The search covers 14 crystals that contain gallium, looking for a Debye temperature of 588.75 K give or take 30.00 K. Each candidate is calculated in turn, with PET-MAD-S 1.6 in UPET. Each candidate has a known volume per atom from earlier calculations. They are as follows.

\begin{tabular}{lr}
\hline
candidate & volume per atom (Å³) \\
\hline
Al5Ga3P4N4 (P1) & 15.0 \\
Sc3GaC (Pm-3m) & 17.7 \\
Ga2BiN3 (Cm) & 13.7 \\
ScAlGa2S6 (R3) & 18.7 \\
AlGa2Cd3Bi3Te3 (Cc) & 33.7 \\
Ga2B3N5 (Cm) & 7.8 \\
GaIn3As4 (P-43m) & 27.0 \\
Ga6Sb4AsP (Cm) & 26.2 \\
Al2GaBN4 (Fmm2) & 9.4 \\
KGaF4 (I-4m2) & 15.7 \\
Al4GaN5 (I-4) & 10.6 \\
Ga5SbAs6 (P31m) & 24.7 \\
GaIn3Sb3As (Amm2) & 31.7 \\
HfZn3AlGa2 (P1) & 17.8 \\
\hline
\end{tabular}

In earlier results for crystals that contain gallium, the Debye temperature was mostly lower where the volume per atom was larger. This rule, limited to crystals that contain gallium, informs the selection.

The search starts with ScAlGa2S6, whose Debye temperature comes out at 394.63 K. Too low. The next candidate should have a smaller volume per atom, so Al5Ga3P4N4 (15.0 Å³) is tried. It gives 604.41 K. The crystal matches the target of 588.75 K, so no further crystals need checking.